# Finding the right share of O replaced by S for the distance to the site's neighbours of BaSnO3 (cubic perovskite)

Our aim was to tune the share of O replaced by S until the distance to the site's neighbours of BaSnO3 (cubic perovskite) came within 0.020 Å of 2.407 Å. All runs were done in the unnamed code with PBEsol. The runs were limited to 0, 4.17, 8.33 and 16.67 %, so no other settings were available to us.

At 16.67 %, the result is 2.463 Å.

The value from the first run, at the extreme setting, was too high. With only one direction left to go, we moved on to 4.17 %. This run gave 2.306 Å.

Drawing a straight line through the last two results puts the target near 12.2 %, so we ran the closest available setting, 8.33 %, and got 2.364 Å.

The target of 2.407 Å lies between the results for 8.33 % and 16.67 %, which are neighbouring settings, but neither result is within the tolerance. The closest one is 8.33 % with 2.364 Å. A straight line between the two results would reach the target at about 12.0 %.